# Screening crystals that contain tellurium by density

Which of 11 crystals that contain tellurium has a density of 5.4 g/cm³, within 0.1 g/cm³? We calculate the density one candidate at a time with PET-OMAD-S in UPET.

The table below lists the known mean atomic mass of each candidate.

| candidate | structure | mean atomic mass (u) |
|---|---|---|
| ZnTe | NiAs type | 96 |
| Cd8TeSe4S3 | R3m | 90 |
| CaPdTe | I4_1md | 91 |
| ZnCd2Te3 | P3m1 | 112 |
| ScTe | zinc blende | 86 |
| Mg3ZnGe4Te12 | Pm | 98 |
| MgCdTe2 | P3m1 | 98 |
| Pb4TeS3 | P1 | 132 |
| Cd6TeSe2S3 | Cm | 88 |
| Cd8Te3Se4S | R3m | 102 |
| Zr2Pb3Te7 | I4/mmm | 141 |

We let earlier results guide the choice: for crystals that contain tellurium, the density is mostly higher where the mean atomic mass is higher.

First we compute CaPdTe and find a density of 6.2 g/cm³. The result exceeds the target. Next comes ScTe, whose mean atomic mass is lower at 86 u, and it yields 4.3 g/cm³. The value lies below the target, so the next candidate has a higher mean atomic mass: Cd8TeSe4S3 at 90 u, giving 5.4 g/cm³. This meets the target 5.4 g/cm³, so this crystal is the one we look for. The search ends after three runs.